At what pressure does the mean nearest-neighbour distance of ZrZn2 (cubic Laves) reach 2.702 Å, within 0.002 Å? Calculations with r2SCAN in GPAW 26.7.0 answer this. Runs are possible only at 0, 2, 4 and 6 GPa.

Start at 0 GPa. This gives 2.746 Å. The result is too high, and pressure usually brings the atoms closer together. So 2 GPa is the next setting. It yields 2.730 Å. A linear estimate from the last two points gives about 5.5 GPa. We run the closest available setting, 6 GPa, and get 2.702 Å. This meets the target, 2.702 Å, within the tolerance. The search took three runs.